This search looks for the share of Ge replaced by Zr at which the mean nearest-neighbour distance of SiGe3O8 (P2/m) comes to 1.866 Å, within 0.006 Å, using r2SCAN in VASP. Only the settings 0, 33.3, 66.7 and 100 % are available for runs.

Starting at 0 %, the calculation gives 1.835 Å. Because the first run already sits at an extreme setting and its value is too low, the search can only move in one direction. The next run takes 66.7 % and yields 1.891 Å. From a linear estimate on the last two points, the target lies at about 37 %. The run at the nearest setting, 33.3 %, gives 1.869 Å. This lies within the tolerance of the target, so the search ends here.